At which strain along [0001] under uniaxial stress does the density of B2SbAs (R3m) come to 5.731 g/cm³, within 0.004 g/cm³? We answer this with MACE-MPA-0+D3(BJ) calculations in MACE 0.3.16. Only the following settings can be computed: -2, -1, 0, +1 and +2 %.

At +2 %, the first run yields 5.687 g/cm³. The value so far is too low. We know that stretching a crystal usually lowers its density. The next setting is therefore +1 %. It gives 5.708 g/cm³. A linear estimate puts the target at about -0.1 %. The closest setting we can use is 0 %. This yields 5.729 g/cm³. This is close enough. The search is complete after three runs.